Among 13 crystals that contain cadmium, a crystal is sought whose minimum direct gap equals 2.978 eV, within 0.100 eV. Each candidate is calculated in turn with r2SCAN in VASP. The geometries come from an earlier relaxation with PBEsol. Known values of the mean atomic mass for all candidates appear in the table below.

```
candidate    structure  mean atomic mass (u)
Rb2CdPbCl6      P4/mmm                  70.3
CdGeH2O4            Pm                  31.4
Mg2BeCd4Se7        R3m                  75.7
Cd3P2         P4_2/nmc                  79.8
Cd3SeS2           C2/m                  80.1
Cd4SiSnO8          I-4                  51.7
MgCdTe2          P-4m2                  98.0
LiCdPO4           Pnma                  30.6
SrCd2Sb2         P-3m1                 111.2
VCd2BO6             R3                  38.3
Li2CdSiO4         C2/m                  27.3
GaCdSe2Br         P2/m                  84.0
Zn3Cd3SeS5        P3m1                  64.4
```

Guided by earlier results for crystals that contain cadmium, in which a higher mean atomic mass mostly came with a smaller minimum direct gap, the search picks its candidates accordingly.

For the first candidate, MgCdTe2, the minimum direct gap comes out as 2.069 eV.

This is too low, so a crystal with a lower mean atomic mass comes next: Mg2BeCd4Se7, whose mean atomic mass is 75.7 u. It gives 1.593 eV.

The result for Mg2BeCd4Se7 moved away from the target, against the rule of thumb, so the mean atomic mass is not all that determines the outcome. The search continues. A lower mean atomic mass is needed after this low result, and VCd2BO6, at 38.3 u, is calculated next, giving 2.935 eV.

Since its value falls within the tolerance, this crystal is the one sought.